**Finding the pressure that gives ScAl3 (Cu3Au type) the density we want**

Here we're looking for the pressure that gives ScAl3 (Cu3Au type) a density of 3.27 g/cm³, within 0.02 g/cm³. The calculations are done with PBE in VASP. The runs are limited to 0, 4, 8 and 12 GPa, with nothing in between.

Our first run is at 12 GPa, and it comes out at 3.37 g/cm³. So far the result is too high. The physics helps here: pressure raises the density. Following that, we pick 8 GPa, which comes out at 3.27 g/cm³. So we're within the tolerance, and that ends the search.